**A search among crystals of space group R3m for a crystal with a given volume per atom**

This search looks among 15 crystals of space group R3m for one whose volume per atom is 33.4 Å³ within 0.9 Å³, calculating candidates one by one with PBE in Quantum ESPRESSO. The candidates and their known mean atomic mass are listed below.

<table>
<tr><th>candidate</th><th>mean atomic mass (u)</th></tr>
<tr><td>In4AsP2N</td><td>76</td></tr>
<tr><td>NaBiSeS</td><td>86</td></tr>
<tr><td>Hf3V2CN4</td><td>71</td></tr>
<tr><td>CuAgCl2</td><td>61</td></tr>
<tr><td>ZnGeN2</td><td>42</td></tr>
<tr><td>ZrTaCN</td><td>75</td></tr>
<tr><td>InBSb2</td><td>92</td></tr>
<tr><td>KNbS3</td><td>46</td></tr>
<tr><td>ZnCd2Hg2Te5</td><td>133</td></tr>
<tr><td>MgAlInO4</td><td>33</td></tr>
<tr><td>ZnCd3Te3Se</td><td>108</td></tr>
<tr><td>AlGa2In2P5</td><td>55</td></tr>
<tr><td>Mg2Cd2Te3Se</td><td>92</td></tr>
<tr><td>TaMoSiC</td><td>79</td></tr>
<tr><td>Na2ZrAlBO6</td><td>25</td></tr>
</table>

Since earlier results for crystals of space group R3m show a higher mean atomic mass mostly accompanying a larger volume per atom, the search among them relied on this tendency. The search starts with In4AsP2N, for which the volume per atom is 24.4 Å³. With the result too low, the search moves to ZnCd3Te3Se, whose mean atomic mass of 108 u is higher, and obtains 32.9 Å³. Since this result lies within the tolerance, the crystal is the one sought, and no further candidates were needed.